### Worked solution: matching the formation energy of In2O3 (Pbcn) by choice of share of In replaced by Al

Problem: at which share of In replaced by Al does the formation energy of In2O3 (Pbcn) reach -2.47 eV/atom, within 0.06 eV/atom? I answer this with PBEsol calculations in GPAW. Only the following settings can be computed: 0, 12.5, 62.5, 75 and 100 %.

A first run at 0 % yields -1.62 eV/atom.

Starting from the extreme setting gave a value that is too high, so I move inward to 62.5 %. The result is -2.45 eV/atom. At 62.5 % I obtain -2.45 eV/atom, which is close enough to -2.47 eV/atom. The search took two runs.